The aim is a lattice parameter a of 6.981 Å for Cd4TeSeS2 (Pm), with a tolerance of 0.004 Å. The required pressure is located by a series of PBE+D3(BJ) calculations in CP2K 2026.2. The settings considered here are restricted to 0, 0.5, 1, 1.5 and 2 GPa.

Starting at 0 GPa, the calculation gives 7.059 Å. It is known that pressure usually shortens the lattice parameters. With the current value too high, the calculation was therefore repeated at 0.5 GPa, which yielded 7.038 Å.

From a straight line through the two most recent results, the target is expected at about 1.86 GPa. The run is made at 2 GPa, the nearest available setting, and gives 6.982 Å. The target is thus reached within the tolerance, and the search was completed after three runs.